Calculations with PBE0@PBE in GPAW serve to establish the strain along [0001] under uniaxial stress at which BaCl2 (P-62m) attains a minimum direct gap of 6.44 eV, within 0.01 eV. The crystal structures had been relaxed beforehand with PBEsol. The available runs are restricted to the settings -3, -2, -1 and 0 %.

The initial run is made at 0 % and gives 6.62 eV. Because the initial run was made at the extreme setting and its value was too high, the search could continue in one direction only. At -2 % the value is 6.50 eV. A linear estimate from the last two runs places the target near -3.0 %. The closest setting available, -3 %, yields 6.44 eV. With this result the target of 6.44 eV is met within the tolerance, and the search ends.